Target: a band gap of 2.73 eV for AlGaO3 (C2/m), give or take 0.02 eV. The setting to find is the thickness of a film with (100) faces. Calculations are done with revPBE in SIESTA. The geometries come from an earlier relaxation with PBE, not from the method used for the values. The available settings are 5.2, 10.4, 15.7 and 20.9 Å. There are no runs at any other setting.

First run, at 5.2 Å: 2.28 eV. Too low at an extreme setting means the search can only move one way. The next run uses 15.7 Å and returns 2.64 eV. That moved toward the target without reaching it. The next run, further on at 20.9 Å, gives 2.74 eV. That meets the target of 2.73 eV within the tolerance, which ends the search.

The table below repeats each run from the text above, in chronological order.

| thickness (Å) | band gap (eV) |
|---|---|
| 5.2 | 2.28 |
| 15.7 | 2.64 |
| 20.9 | 2.74 |